On the pressure required for a target basal-plane lattice thermal conductivity at 300 K in LaYO3 (P3m1)

Calculations with PBEsol in VASP serve to establish the pressure at which LaYO3 (P3m1) attains a basal-plane lattice thermal conductivity at 300 K of 5.26 W/(m K), within 0.10 W/(m K). The available runs are restricted to the settings 0, 1.5, 3 and 6 GPa.

The first run, at 3 GPa, gives 6.27 W/(m K). The value is too high, but one run alone does not indicate the direction of change, so a second run follows at 6 GPa, giving 7.68 W/(m K).

The last two results, joined by a straight line, reach the target at roughly 0.9 GPa. At 1.5 GPa, the nearest available setting, the result is 5.58 W/(m K). Since the last step did not go far enough, the setting is advanced to 0 GPa, which yields 4.89 W/(m K). The results for 0 GPa and 1.5 GPa enclose the target of 5.26 W/(m K), but both miss it by more than the tolerance, and no other setting lies between them. The best available result is 5.58 W/(m K), for 1.5 GPa. A linear estimate puts the target at about 0.8 GPa.